Which of 9 crystals of space group P4/mmm that contain ruthenium has a longitudinal speed of sound of 4.858 km/s, within 0.060 km/s? The longitudinal speed of sound is calculated for one candidate at a time, with MACE-MPA-0 in MACE.

For each candidate, the volume per atom has already been calculated. These values are collected in the following table.

| candidate | volume per atom (Å³) |
|---|---|
| Al2CuRu | 13.41 |
| Ti2CuRu | 14.44 |
| Ti5Ru3 | 14.97 |
| Ta3Ru2W | 16.41 |
| Nb2CoRu | 15.36 |
| TiRu2Mo | 14.52 |
| KRu2BiO6 | 12.63 |
| MnCo2Ni2Pt2Ru | 13.07 |
| La2AlRuO6 | 11.89 |

Among crystals of space group P4/mmm that contain ruthenium, a larger volume per atom has mostly been found together with a lower longitudinal speed of sound in earlier results. The search makes use of this.

1. For Ti2CuRu, taken first, the result is 5.391 km/s.
2. Since the value lies above the target, Nb2CoRu follows, with its larger volume per atom of 15.36 Å³. It yields 5.270 km/s.
3. Too high. We move to a larger volume per atom and take Ta3Ru2W, whose volume per atom is 16.41 Å³. The result is 4.786 km/s.

The rule guiding the search and the values computed so far both point to a volume per atom from 15.36 Å³ to 16.41 Å³. Every candidate not yet tried lies outside this interval. The search therefore ends after three runs, with Ta3Ru2W closest at 4.786 km/s.